At which biaxial strain in the (001) plane does the mean nearest-neighbour distance of Cr2WB3 (Amm2) reach 1.975 Å, within 0.003 Å? Calculations with PBEsol in VASP 6.6.1 answer this. The available settings are -2, -1, 0, +1 and +2 %. Runs at other settings are not possible.

The search starts at 0 % with a result of 1.987 Å. It is known that stretching a crystal usually moves its atoms apart. As the value so far is too high, -2 % is chosen next and yields 1.960 Å. A straight line through the last two runs reaches the target at about -0.9 %. The nearest available setting, -1 %, gives 1.974 Å. With this result inside the tolerance, the search for 1.975 Å is complete.